The task: find the share of S replaced by Se at which the entropy at 298 K of NaInS2 (R-3m) comes to 40.3 J/(K·mol of atoms), within 0.4 J/(K·mol of atoms). The runs use PBEsol in VASP 6.6.1. The choice of settings is fixed. Calculations can be done at 0, 25, 75 and 100 %, and at no other values.

First try: 25 %. This gives 34.6 J/(K·mol of atoms).

This falls short of the target. A single point cannot show the way. At 75 %, the second run gives 38.4 J/(K·mol of atoms).

The linear estimate from the last two runs is 100 %. Nearest to that is 100 %, which gives 40.2 J/(K·mol of atoms).

This is within the tolerance. The search ends.